**Tuning ZnS (zinc blende) to a target band gap by way of the share of Zn replaced by Cd**

For ZnS (zinc blende), the share of Zn replaced by Cd is varied until the band gap is 1.977 eV within 0.060 eV. Each run is an r2SCAN+D4 calculation in the unnamed code. Possible settings: 0, 25, 50, 75 and 100 % only.

The first run, at 100 %, gives 1.569 eV. First run at an end of the range: too low. Remaining settings all lie on one side, and 50 % is next, with 1.962 eV. Close enough to 1.977 eV, and the search stops here.